For Mg2Si (antifluorite), we search for the strain along [111] under uniaxial stress that gives a volume per atom of 20.98 Å³ within 0.02 Å³. The runs use HSE06 in VASP 6.6.1. Calculations are available only at -1, 0, +1 and +2 %.

Run one uses 0 % and gives 21.13 Å³. So far the value is too high. The next setting is -1 %, chosen because stretching a crystal usually gives it more volume. It gives 20.99 Å³. The tolerance is met, and the search ends here.